This section identifies a crystal among 10 crystals of four elements whose band gap equals 2.00 eV within 0.08 eV. Each candidate is calculated in turn with r2SCAN+rVV10 in the unnamed plane-wave code. The following table collects the mean nearest-neighbour distance of each candidate as obtained in earlier calculations.

| candidate | structure | mean nearest-neighbour distance (Å) |
|---|---|---|
| KPb2BiO6 | I-42m | 2.2436 |
| LaLuZr2O7 | Imma | 2.1327 |
| Ga3In3TeSe5 | Cm | 2.5233 |
| ZrHf2Pb3O9 | P-3m1 | 2.2168 |
| Li2TiWO6 | P4/m | 1.9808 |
| CoMoTeO6 | P2_12_12 | 1.8487 |
| ZnSnPbSe4 | I-4 | 2.5560 |
| Pb2Te5SeC | P3m1 | 2.8678 |
| SiGe3Sn4O16 | Immm | 1.8854 |
| Pd2SiGeS6 | Cm | 2.2148 |

The choice of candidates follows a trend seen in earlier results for crystals of four elements. In these, a larger mean nearest-neighbour distance usually comes with a smaller band gap.

We start with Ga3In3TeSe5 and obtain a band gap of 0.98 eV.

This is too low, so we turn to a crystal with a smaller mean nearest-neighbour distance: Pd2SiGeS6, with a mean nearest-neighbour distance of 2.2148 Å, gives 1.35 eV.

To bring the value up, we move to Li2TiWO6, which has a smaller mean nearest-neighbour distance (1.9808 Å). Its result is 1.95 eV.

This crystal is therefore the one we look for, and the search ends.